For KMgAs (P4/nmm), the question is which share of As replaced by Sb brings the lattice parameter a to 4.60 Å, within 0.01 Å. This is answered by calculations with LDA in SIESTA. Runs are limited to 0, 25, 50, 75 and 100 %, and no intermediate settings are available.

The first run, at 75 %, gives 4.66 Å. As the result is too high and the direction of change is not yet known, a second calculation follows at 25 %. It yields 4.54 Å. A straight line through the last two runs reaches the target at about 50 %. The nearest available setting is 50 %, which gives 4.60 Å. This agrees with the target of 4.60 Å within the tolerance, and the search ends after three runs.